We search 9 crystals that contain calcium for one with a shear modulus of 23.2 GPa to within 2.0 GPa, computing each candidate in turn with SevenNet-l3i5 in SevenNet 0.13.0. Earlier calculations give the formation energy of each candidate:

\begin{tabular}{lrr}
\hline
candidate & structure & formation energy (eV/atom) \\
\hline
BaCa4Si3 & P4/mmm & -0.419 \\
SrCaMg4Bi4 & P2/m & -0.538 \\
CaMg4PbS6O24 & P-3 & -1.914 \\
CaHf2SnO6 & Amm2 & -2.902 \\
Ca2ZrPbO6 & P4/mmm & -2.264 \\
Na2CaZrS4 & Pc & -1.536 \\
CaHf4Zn2SnO12 & Immm & -2.752 \\
Ca2LaRuO6 & R-3 & -2.368 \\
Ca3TiP2C & P-6m2 & -0.480 \\
\hline
\end{tabular}

For crystals that contain calcium, a lower shear modulus has mostly been found together with a higher formation energy, and the selection relies on this.

The first candidate is CaMg4PbS6O24, with a shear modulus of 31.7 GPa. The value is too high. Next comes SrCaMg4Bi4, with a higher formation energy of −0.538 eV/atom, giving 12.4 GPa. A straight line through the last two results puts the target at a formation energy of about −1.308 eV/atom. Of the remaining candidates, Na2CaZrS4 comes nearest (−1.536 eV/atom) and gives 24.3 GPa. This is the crystal sought, and the search ends after three runs.